Calculations with SevenNet-0 in SevenNet were used to find the biaxial strain in the (0001) plane at which Sc4Al2CuIr (R-3m) attains a density of 5.500 g/cm³, within 0.005 g/cm³. Runs are restricted to the settings -1, -0.5, 0, +0.5 and +1 %.

A first run was made at +1 % and gave 5.475 g/cm³.

Because stretching a crystal usually lowers its density, a value that is too low indicates on which side the next setting should lie. Accordingly, 0 % was tried, with a result of 5.528 g/cm³.

By a linear estimate, the target is reached at about +0.53 %. The run at the nearest setting, +0.5 %, yielded 5.502 g/cm³.

As this falls within the tolerance, no further settings were examined.